We want to find, among 17 crystals that contain niobium, one with a formation energy of −1.643 eV/atom, give or take 0.100 eV/atom. Candidates are calculated one after another with PBEsol in SIESTA.

The table below lists the mean nearest-neighbour distance for each candidate, taken from earlier calculations.

<table>
<tr><th>candidate</th><th>structure</th><th>mean nearest-neighbour distance (Å)</th></tr>
<tr><td>TaNb2Al7Ni2</td><td>Cm</td><td>2.65</td></tr>
<tr><td>NbAu3</td><td>P4/mmm</td><td>2.87</td></tr>
<tr><td>YNbO4</td><td>Cmmm</td><td>2.02</td></tr>
<tr><td>Hf3Nb2Mo3N8</td><td>Pm</td><td>2.20</td></tr>
<tr><td>NbAg2AuO4</td><td>P-6m2</td><td>2.08</td></tr>
<tr><td>YNbV5Sn6</td><td>Cmm2</td><td>2.80</td></tr>
<tr><td>TiNbC2</td><td>P4/mmm</td><td>2.19</td></tr>
<tr><td>Nb3S2O2</td><td>Pm</td><td>2.23</td></tr>
<tr><td>NbV3W2C3</td><td>R3</td><td>2.05</td></tr>
<tr><td>NbWMo2</td><td>Heusler</td><td>2.75</td></tr>
<tr><td>Sr2ZrNbO6</td><td>P4/mmm</td><td>2.19</td></tr>
<tr><td>Nb6AuPt</td><td>Pm-3</td><td>2.63</td></tr>
<tr><td>Ti3NbSi4</td><td>Pmmm</td><td>2.59</td></tr>
<tr><td>Nb4WC5</td><td>R-3m</td><td>2.21</td></tr>
<tr><td>Ta4Nb2CN5</td><td>Pm</td><td>2.08</td></tr>
<tr><td>HfNb2WN4</td><td>P-6m2</td><td>2.18</td></tr>
<tr><td>K2NaNb3S9</td><td>P3m1</td><td>2.50</td></tr>
</table>

For crystals that contain niobium, previous results suggest that the formation energy is usually higher when the mean nearest-neighbour distance is larger. This steers the search.

The search begins with YNbV5Sn6, giving −0.272 eV/atom. This is above the target, so we move to a crystal with a smaller mean nearest-neighbour distance, namely K2NaNb3S9 (2.50 Å), which gives −1.042 eV/atom. The last two results, taken on a straight line, reach the target at a mean nearest-neighbour distance of approximately 2.27 Å. The candidate closest to this value is Nb3S2O2 (2.23 Å), for which the result is −1.672 eV/atom. The result meets the target of −1.643 eV/atom, so this is the crystal we wanted.